Target: an electron affinity of 4.01 eV, within 0.07 eV, for one of 9 films with (11-20) faces. Calculations are done one at a time with optB86b-vdW in VASP 6.6.1. Structures used here were first relaxed at the r2SCAN level.

From previous calculations, the band gap of each candidate is listed below.

```
candidate          crystal structure             film  band gap (eV)
ScGaN2(11-20)                   P3m1           10.1 Å          1.806
GeSn2Te2Se(11-20)               P3m1            4.3 Å          0.878
InB3Sb2P2(11-20)                 R3m            9.3 Å          0.383
CsLuS2(11-20)                   R-3m            7.9 Å          2.281
SiGeSn(11-20)                   P3m1  4.2 Å, H-capped          1.847
ZnHgS2(11-20)                    R3m            7.9 Å          1.361
Sn3TeSeS(11-20)                 P3m1            8.5 Å          0.815
Cd2SeS(11-20)                   P3m1            8.4 Å          1.644
AlGaPN(11-20)                   P3m1            8.7 Å          0.708
```

Earlier results for films with (11-20) faces show that those with a larger band gap mostly have a smaller electron affinity. This guides the choice.

Beginning with ScGaN2(11-20) gives 2.71 eV. The result lies below the target. The next candidate therefore has a smaller band gap: GeSn2Te2Se(11-20), at 0.878 eV, which gives 3.97 eV. This is the crystal that was looked for, so the search stops here.